Which of 12 crystals that contain nitrogen has a Young's modulus within 10 GPa of 336 GPa? Candidates are calculated one by one with PET-OMat-S in UPET.

Earlier calculations give the formation energy for every candidate, as shown in the following table.

```
candidate            formation energy (eV/atom)
Sc3AlGaN5 (Cm)                            -1.38
Hf4VN5 (R-3m)                             -1.64
AlGa5N6 (R3)                              -0.68
TiMo3N4 (P-6m2)                           -0.77
Ta2Nb3N5 (P-6m2)                          -1.17
ZrTi4N5 (I4/m)                            -1.75
Hf2Ti2C3N (R-3m)                          -1.17
YIn2N3 (C2/c)                             -0.44
Zr3Ta2CN4 (Amm2)                          -1.10
HfTi4C2N3 (Imm2)                          -1.45
Ta4Se3SN4 (I4mm)                          -0.77
AlGa2InAs2N2 (P3m1)                       -0.04
```

The candidates are crystals that contain nitrogen. For such crystals that contain nitrogen, earlier results link a higher formation energy with a lower Young's modulus in most cases. The choice relies on this link.

1. For the first candidate, Sc3AlGaN5, the Young's modulus comes out as 270 GPa.
2. Below target. Next is Hf4VN5, chosen for its lower formation energy (-1.64 eV/atom), with the result 346 GPa.

This is within the tolerance. The search ends after two runs with this crystal.